ZrS2 (CdI2 type): finding the biaxial strain in the (0001) plane that gives the wanted volume per atom

For ZrS2 (CdI2 type), which biaxial strain in the (0001) plane gives a volume per atom of 21.65 Å³? A result within 0.03 Å³ counts. We find out with MACE-MPA-0+D3(BJ) in MACE 0.3.16. Only a fixed set of settings can be run: -2.4, -1.6, -0.8 and 0 %.

We start at 0 %. The result is 22.10 Å³. The last value was too high. Since stretching a crystal usually gives it more volume, the right move is toward -0.8 %. The result there is 21.87 Å³. Using a straight line through the last two runs, we expect the target near -1.57 %. The closest setting is -1.6 %, and it gives 21.66 Å³. This is close enough to the target of 21.65 Å³, and we stop after three runs.